### Identifying a crystal with a set formation energy among crystals that contain germanium

We seek, among 15 crystals that contain germanium, a crystal whose formation energy equals −2.37 eV/atom to within 0.07 eV/atom. Each candidate is computed in turn with PBE+U in VASP. Earlier calculations give the volume per atom of each candidate, as listed below.

```
candidate    structure  volume per atom (Å³)
K2Mn2Ge2O7       P-31m                 13.59
Sr2Mn2GeO7     P-42_1m                 15.51
K2Co2Ge2O7        Ama2                 15.45
FeAg5Ge2O8          C2                 15.21
GdPtGe2           Immm                 20.00
EuTiGe3O9        P-6c2                 14.63
CaVGe2O7          Ama2                 14.01
Cs2Mn2Ge2O7      P-31m                 14.91
CaCrGeO5          C2/c                 12.16
BaFe2Ge2O8       P-3c1                 17.20
SrVGe2O7          Cmcm                 14.38
Gd4RhIr6Ge6      Im-3m                 17.92
Eu2Zn6Ge3        P-62m                 20.14
Mg7FeGe4O16        P-1                 11.35
NaMnGeO4          Cmcm                 11.97
```

The choice of candidates relies on a trend from earlier results for crystals that contain germanium: a larger volume per atom mostly goes with a higher formation energy. The first candidate, CaCrGeO5, gives a formation energy of −2.49 eV/atom. A larger volume per atom is needed, and CaVGe2O7 (14.01 Å³) is calculated next, returning −2.41 eV/atom. Since this agrees with the target of −2.37 eV/atom, the search ends with this crystal.